The task is to find, among 15 crystals that contain gallium, one whose bulk modulus is 66.3 GPa, within 3.0 GPa. Candidates are calculated one after another with SevenNet-l3i5 in SevenNet. From earlier calculations, the formation energy of each candidate is already known:

```
candidate      structure  formation energy (eV/atom)
Ga4In2Sb3As2P         Pm                     -0.2056
Lu2AlGaO6             Cm                     -2.9085
YGaN2               P3m1                     -0.8258
Li4Mg2GaAu           R3m                     -0.3428
CaAl2Ga2            C2/m                     -0.3059
Ti6GaSn            P-6m2                     -0.3515
Al5Ga7C3              P1                      0.2179
GaCuSeS               Cc                     -0.5329
Lu3GaInN5            R3m                     -1.1029
Ga6InSb5P2           R3m                     -0.1439
GaInSe2             P2/m                     -0.4052
AlGa3Pb2O8            P1                     -1.8754
GaCuS2          P6_3/mmc                     -0.3698
AlGa4InSb6          P3m1                     -0.1239
Ga6As5P             P3m1                     -0.3574
```

The choice is guided by earlier results for crystals that contain gallium, where a higher formation energy mostly went along with a lower bulk modulus.

The first candidate is CaAl2Ga2, with a bulk modulus of 55.1 GPa. The result is below the target, which points to a crystal with a lower formation energy. For GaCuSeS, with a formation energy of -0.5329 eV/atom, the value obtained is 66.7 GPa. The result is close enough to 66.3 GPa, so we have found the crystal we were after.